At which share of Si replaced by Sn does the mean nearest-neighbour distance of SiGe (wurtzite) come to 2.469 Å, within 0.009 Å? We determine this with PET-OMat-S in UPET. The available settings are 0, 33.3, 50, 83.3 and 100 %, and no others.

A first calculation at 100 % gives 2.690 Å. A first result above the target at the outermost setting leaves only one direction open. The search therefore turns to 50 % and finds 2.485 Å. This moves toward the target without reaching it, so the next run lies further on, at 33.3 %. It gives 2.463 Å. This is close enough to the target of 2.469 Å, which ends the search after three runs. The runs, interpolated, give about 37.9 % for exactly 2.469 Å.